This section looks for the pressure that gives Se (C2/m) a lattice parameter c of 4.51 Å, allowing a tolerance of 0.01 Å. The calculations were carried out with rVV10 in VASP. Only a fixed set of settings was available for the calculations, namely 0, 1, 2 and 3 GPa, so the answer has to be one of these.

Starting at 0 GPa gives a value of 4.69 Å. It is known that pressure usually shortens the lattice parameters. As the result up to this point was too high, this pointed towards 2 GPa, which gave 4.50 Å. The result at 2 GPa, 4.50 Å, meets the target of 4.51 Å, and the search was complete after two runs.